# Screening crystals of space group Pmn2_1 that contain carbon by shear modulus

Using PET-MAD-S 1.6 in UPET 0.3.1, we calculate the shear modulus of 8 crystals of space group Pmn2_1 that contain carbon one at a time until one reaches 48 GPa, within 6 GPa.

From earlier calculations, each candidate has the following formation energy:

```
candidate  formation energy (eV/atom)
SiCN2                         −0.0957
HfWCN                         −0.7544
Nb4CN3                        −1.1731
GePb2C                         0.9116
TaWCN                         −0.6632
RuWCN                          0.0575
Hf2SiC                        −0.6097
VWCN                          −0.6811
```

The choice follows a trend seen in earlier results for crystals of space group Pmn2_1 that contain carbon. Those with a higher formation energy mostly have a lower shear modulus. We start with Nb4CN3, whose shear modulus comes out at 186 GPa. Too high. A higher formation energy should help, so we try SiCN2 (−0.0957 eV/atom) and get 156 GPa. We need a lower value, so we choose GePb2C, with a higher formation energy of 0.9116 eV/atom. Its result is 28 GPa. The result falls short, so we pick RuWCN, whose formation energy is lower at 0.0575 eV/atom. We obtain 60 GPa. With a target of 48 GPa, the results and the search rule bound the formation energy below by 0.0575 eV/atom and above by 0.9116 eV/atom. No untried candidate lies within these bounds, so the search stops after four runs without a result. The closest result is that of RuWCN, 60 GPa.